Among 13 crystals of space group Cm that contain sulfur, the aim is a density of 5.136 g/cm³ within 0.100 g/cm³. Candidates are calculated one after another with PET-MAD-S 1.6+D3(BJ) in UPET. Below, each candidate appears with its known mean atomic mass.

| candidate | mean atomic mass (u) |
|---|---|
| In6Te2SeS3 | 93.27 |
| MgCdTeS | 74.09 |
| Mo4Se5S3 | 72.90 |
| TiMo3Se2S6 | 57.17 |
| W4Se7S | 110.02 |
| W3MoS4O4 | 69.98 |
| HfSeS | 96.51 |
| Sb4Te4SeS | 110.85 |
| ZnCu2SiSeS3 | 49.46 |
| AlIn7S8 | 67.95 |
| Sn3SeS5 | 66.16 |
| WMo2S6 | 63.12 |
| CaCu2SiSeS3 | 46.30 |

Among crystals of space group Cm that contain sulfur, a higher mean atomic mass has mostly gone with a higher density in earlier results, and the search uses this as a guide.

For W4Se7S, the first candidate, the result is 8.923 g/cm³. Since the result is too high, the next candidate has a lower mean atomic mass. TiMo3Se2S6, with 57.17 u, gives 5.077 g/cm³. This is the crystal that was looked for, and the search ends here.